### Search over biaxial strain in the (111) plane for a chosen volume per atom of NaF (rock salt)

PET-OMat-S+D3(BJ) calculations in UPET are used to find the biaxial strain in the (111) plane at which NaF (rock salt) has a volume per atom of 12.488 Å³, to within 0.030 Å³. The available settings are -2, -1, 0, +1 and +2 %, and no runs can be made at other values.

Starting at 0 %, the result is 12.347 Å³.
Current value: too low. It is known that stretching a crystal usually gives it more volume. This points to +2 % as the next setting, and it gives 12.639 Å³.
Drawing a straight line through the last two results gives about +1.0 %. +1 % is the nearest setting and yields 12.494 Å³.
This is within the tolerance, so the search ends.

The table gives every run in the order it was carried out.

| strain (%) | volume per atom (Å³) |
|---|---|
| 0 | 12.347 |
| 2 | 12.639 |
| 1 | 12.494 |